At which strain along [0001] under uniaxial stress does the band gap of MgZnO2 (R-3m) reach 4.80 eV, to within 0.01 eV? Calculations with PBE0@PBE in GPAW 26.7.0 are used to find out. The geometries were not relaxed with the method used here but beforehand with PBE. The choice of settings is limited to -1.2, 0, +1.2 and +2.4 %, and no further values can be calculated.

Starting at 0 %, we obtain 4.88 eV.

The result exceeds the target, but it does not tell us which way to go. A second run at +1.2 % gives 4.79 eV.

This is within the tolerance of the target, and the search is complete.